## Screening crystals that contain arsenic for a target Debye temperature

Which of 9 crystals that contain arsenic has a Debye temperature of 324.20 K, within 8.00 K? The Debye temperature is calculated with WC in SIESTA 5.4.2, one candidate at a time.

For each candidate, the mean nearest-neighbour distance from earlier calculations is as follows.

\begin{tabular}{lr}
\hline
candidate & mean nearest-neighbour distance (Å) \\
\hline
MgCdSi2As4 (I-4) & 2.44 \\
InAs (zinc blende) & 2.65 \\
Al2AsP (R3m) & 2.41 \\
AlAs (zinc blende) & 2.47 \\
BAs (zinc blende) & 2.08 \\
AlIn2SbAs2 (Imm2) & 2.57 \\
MgGeAs2 (I-42d) & 2.51 \\
In2BiAs (P-4m2) & 2.75 \\
ZrAs (P6\_3/mmc) & 2.69 \\
\hline
\end{tabular}

Among crystals that contain arsenic, those with a larger mean nearest-neighbour distance have mostly had a lower Debye temperature in earlier results, and the choice of candidates follows this. First candidate: AlAs, giving 381.71 K. Too high, hence a larger mean nearest-neighbour distance. AlIn2SbAs2, at 2.57 Å, gives 252.56 K. The last two results, joined by a straight line, reach the target at a mean nearest-neighbour distance of about 2.51 Å. Of the remaining crystals, MgGeAs2 with 2.51 Å is closest. It gives 274.61 K. Search ended without a match after three runs. From the results and the search rule, the wanted crystal should have a mean nearest-neighbour distance between 2.47 Å and 2.51 Å, but no untried candidate falls in that range. Closest result: MgGeAs2, at 274.61 K.